Picking one of the crystals of space group Fm-3m that contain fluorine by its shear modulus

The goal is a shear modulus of 22.6 GPa, within 0.8 GPa, among 8 crystals of space group Fm-3m that contain fluorine. The candidates are calculated one by one with SevenNet-l3i5 in SevenNet.

For each candidate, the formation energy is known from earlier work, and the table below summarises it.

```
candidate    formation energy (eV/atom)
Cs2CaHgF6                       -2.7635
Na6Te2ClO8F                     -1.5729
Na6Se2ClO8F                     -1.5771
KNaZn2F6                        -2.5415
RbKCa2F6                        -3.4955
RbKCd2F6                        -2.4860
RbKMg2F6                        -3.3088
K2MgZnF6                        -2.9678
```

For crystals of space group Fm-3m that contain fluorine, earlier results suggest that the formation energy and the shear modulus mostly move in opposite directions, so those with a higher formation energy tend to have a lower shear modulus. This guides the choice.

For RbKMg2F6, the first candidate, the calculation yields 41.7 GPa. That is too high, so a crystal with a higher formation energy is next: Na6Se2ClO8F, whose formation energy is -1.5771 eV/atom. It gives 20.1 GPa. Because the result is too low, we choose RbKCd2F6 next, whose formation energy of -2.4860 eV/atom is lower. Its value is 23.1 GPa. This crystal therefore fulfils the search, which ends after three runs.